At which pressure does the density of Si5SnC6 (C2) reach 4.31 g/cm³ within 0.02 g/cm³? Determined by calculations with r2SCAN in VASP 6.6.1. Calculations can be run at 0, 5, 10, 15 and 20 GPa and at no other settings.

At 0 GPa the value is 4.11 g/cm³. 5 GPa comes next, because the value is too low and pressure raises the density. It yields 4.21 g/cm³.

The last two runs, joined by a straight line, put the target near 10.0 GPa. At 10 GPa, the closest setting available: 4.30 g/cm³. The search is complete after three runs, as this result lies within tolerance.

All runs, in the order made:

| pressure (GPa) | density (g/cm³) |
|---|---|
| 0 | 4.11 |
| 5 | 4.21 |
| 10 | 4.30 |